Which of 15 crystals that contain zirconium has a band gap of 0.858 eV, within 0.080 eV? The band gap is calculated for one candidate at a time with r2SCAN in VASP. Before these calculations, the structures were relaxed with PBE+D3(BJ). The table lists the known mean atomic mass of every candidate.

<table>
<tr><th>candidate</th><th>structure</th><th>mean atomic mass (u)</th></tr>
<tr><td>Zr2TeSeS2</td><td>P3m1</td><td>76</td></tr>
<tr><td>ZrHf2Te2Se4</td><td>C2/m</td><td>113</td></tr>
<tr><td>Zr2BrN2Cl</td><td>R3m</td><td>54</td></tr>
<tr><td>ZrSnSeS3</td><td>P3m1</td><td>64</td></tr>
<tr><td>ZrTe5</td><td>Cmcm</td><td>122</td></tr>
<tr><td>ZrSnS4</td><td>P3m1</td><td>56</td></tr>
<tr><td>ZrS2</td><td>CdI2 type</td><td>52</td></tr>
<tr><td>ZrReTeS3</td><td>P3m1</td><td>84</td></tr>
<tr><td>ZrHfSe2S2</td><td>Pm</td><td>82</td></tr>
<tr><td>Zr2Hf2Se5S3</td><td>P3m1</td><td>86</td></tr>
<tr><td>ZrHfSe4</td><td>P-3m1</td><td>98</td></tr>
<tr><td>Mg2ZrGeO6</td><td>Pmm2</td><td>31</td></tr>
<tr><td>Zr3Se2S4</td><td>P-3m1</td><td>62</td></tr>
<tr><td>ZrHfVTe6</td><td>Cm</td><td>121</td></tr>
<tr><td>ZrHfSe2S2</td><td>P3m1</td><td>82</td></tr>
</table>

For crystals that contain zirconium, earlier results indicate that the band gap mostly falls as the mean atomic mass rises: a higher mean atomic mass usually means a smaller band gap. This informs the selection.

For ZrHfSe2S2 (Pm), the first candidate, the band gap comes out as 0.705 eV.

Too low, so the search turns to a lower mean atomic mass, choosing Zr2TeSeS2 (76 u), which gives 0.000 eV.

The value for Zr2TeSeS2 runs against the expected trend, and mean atomic mass alone does not determine the outcome. To raise the result, ZrS2, with a lower mean atomic mass of 52 u, is calculated next: 0.951 eV.

The last two results, joined by a straight line, point to a mean atomic mass near 54 u. Among those left, Zr2BrN2Cl at 54 u is closest, and it gives 1.890 eV.

With Zr2BrN2Cl the result moved away from the target, so mean atomic mass is an imperfect guide. To lower the result, ZrSnSeS3, with a higher mean atomic mass of 64 u, is calculated next: 0.841 eV.

ZrSnSeS3 meets the target of 0.858 eV with 0.841 eV, after five runs.